Among 10 films that contain lithium, one with an electron affinity of 2.09 eV (tolerance 0.09 eV) is sought. The electron affinity is calculated candidate by candidate using PBEsol in the unnamed code.

Previously calculated values of the band gap are as follows for each candidate.

| candidate | crystal structure | film | band gap (eV) |
|---|---|---|---|
| Na2Li3Br5(001) | – | 14 Å, Na at the surface | 4.67 |
| Li9AgO5(311) | – | 14 Å, Ag at the surface | 1.11 |
| LiAgCl2(10-10) | R-3m | 5.4 Å | 2.47 |
| Li2HCl(10-10) | R-3m | 4.8 Å | 3.46 |
| Li3AlGa2Se3S3(010) | Cm | 5.5 Å | 1.54 |
| LiCuBrCl(11-20) | P3m1 | 7.8 Å | 2.39 |
| LiBr(001) | rock salt | 10.8 Å | 4.92 |
| LiGdSe2(11-20) | R-3m | 6.1 Å | 0.28 |
| LiNbO3(0001) | R-3 | 4.7 Å | 4.09 |
| LiSbO3(11-20) | R-3 | 5.2 Å | 1.96 |

Candidates are picked using a trend seen in earlier results for films that contain lithium, where a larger band gap mostly goes with a smaller electron affinity.

1. Starting with LiSbO3(11-20), the result is 5.04 eV.
2. The value is above the target. The next candidate has a larger band gap: LiBr(001), at 4.92 eV, which gives 1.69 eV.
3. The last two results, joined by a straight line, reach the target at a band gap of approximately 4.57 eV. The next candidate is therefore Na2Li3Br5(001) (4.67 eV), giving 1.43 eV.
4. Contrary to the rule of thumb, Na2Li3Br5(001) takes the value further from the target. Evidently the band gap is not the only factor. As the result is too low, the search moves to a smaller band gap, choosing Li2HCl(10-10) (3.46 eV). This gives 2.14 eV.

This is the crystal that matches 2.09 eV, so the search finishes here.